The aim was to find, among 9 crystals of space group P6_3/mmc that contain carbon, a crystal whose volume per atom is 12.4 Å³ to within 0.2 Å³. Each candidate was calculated separately using PET-OMat-S in UPET 0.3.1.

The mean atomic mass of each candidate is already known and is listed below.

| candidate | mean atomic mass (u) |
|---|---|
| AlW2C | 102 |
| TaW2C2 | 115 |
| Zr2SnC | 78 |
| Ti2SnC | 57 |
| HfC | 95 |
| Hf2PbC | 144 |
| Hf2SnC | 122 |
| Zr3CN2 | 52 |
| Ti3C2 | 34 |

As a guide, earlier results for crystals of space group P6_3/mmc that contain carbon suggest that a higher mean atomic mass usually goes with a larger volume per atom, and candidates are chosen on that basis.

For the first candidate, Ti2SnC, the volume per atom comes out as 15.1 Å³.

That is too high, so the next candidate should have a lower mean atomic mass: Ti3C2, at 34 u. It gave 12.4 Å³.

This crystal is therefore the one that was sought.